To find the strain along [0001] under uniaxial stress at which GaAlP2 (P3m1) has a minimum direct gap of 2.338 eV (within 0.005 eV), I ran a series of HSE06@PBE calculations with GPAW. These calculations start from structures that had already been relaxed with PBE. We can run the calculation at -1.6, -0.8, 0, +0.8 and +1.6 % and at no other setting.

The search begins at 0 %, which gives 2.323 eV.

That is lower than wanted. To find out in which direction to move, a second run was done at -1.6 %, with the result 2.223 eV.

The direction was wrong, so the search turns around to +0.8 %, where the result is 2.349 eV.

Both 0 % and +0.8 % were run, and the target of 2.338 eV sits between their results, but neither is close enough to count. Of the two, +0.8 % is closer at 2.349 eV. Drawing a straight line between the two results gives an estimate of about +0.46 %.